**Search among crystals that contain tungsten for a specified value of the formation energy**

The task is to identify which of 13 crystals that contain tungsten has a formation energy of −2.53 eV/atom within 0.10 eV/atom. Candidates are calculated one after another with LDA, using SIESTA. Values of mean nearest-neighbour distance from earlier calculations are given below for all candidates.

```
candidate,mean nearest-neighbour distance (Å)
WSeS (P-3m1),2.442
TaWS4 (Cm),2.411
NbWTe4 (Cm),2.730
WSiO4 (I4_1md),1.786
HfV2WSi4 (Pm),2.479
Ir2WMoO10 (Cm),1.874
V3W (P4/mmm),2.590
AgW3 (Cu3Au type),2.788
WSiO4 (Pnna),1.821
W3MoO12 (Cm),1.796
NbW3TeSe4S3 (Cm),2.472
Hf2TiWC4 (C2/m),2.186
NbW2MoC4 (Cmm2),2.176
```

The choice of the next candidate was guided by earlier results for crystals that contain tungsten, according to which the formation energy mostly rises with the mean nearest-neighbour distance.

The first candidate is NbW2MoC4, for which a formation energy of −0.27 eV/atom is obtained. This result is too high, so a crystal with a smaller mean nearest-neighbour distance is taken next: WSiO4 (I4_1md), with a mean nearest-neighbour distance of 1.786 Å. It gives −2.64 eV/atom. A straight line through the last two results places the target at a mean nearest-neighbour distance of about 1.804 Å. Of the remaining candidates, W3MoO12 (1.796 Å) comes closest and gives −2.47 eV/atom. This is within the tolerance of the target, −2.53 eV/atom, and this crystal is therefore identified as the one sought. The search ended after three runs.